**Tuning the volume per atom of AgBr (rock salt) by biaxial strain in the plane normal to [001]**

At which biaxial strain in the plane normal to [001] does the volume per atom of AgBr (rock salt) come to 24.44 Å³, within 0.05 Å³? We answer this with calculations using PBE in the unnamed code. Calculations were possible only at -3.01, -0.52, -0.36, 0 and +2.36 %.

The first run, at 0 %, gives 24.91 Å³. The value so far is too high. Since stretching a crystal usually gives it more volume, the next setting should lie on the side that corrects this, so we try -0.36 %, which gives 24.84 Å³.

From the last two runs, a linear estimate gives about -2.42 %. We take the nearest available setting, -3.01 %, and obtain 24.41 Å³. The result at -3.01 %, 24.41 Å³, is close enough to 24.44 Å³, and the search ends after three runs.

The runs discussed so far are summarised below in the order in which they were performed.

| strain (%) | volume per atom (Å³) |
|---|---|
| 0 | 24.91 |
| -0.36 | 24.84 |
| -3.01 | 24.41 |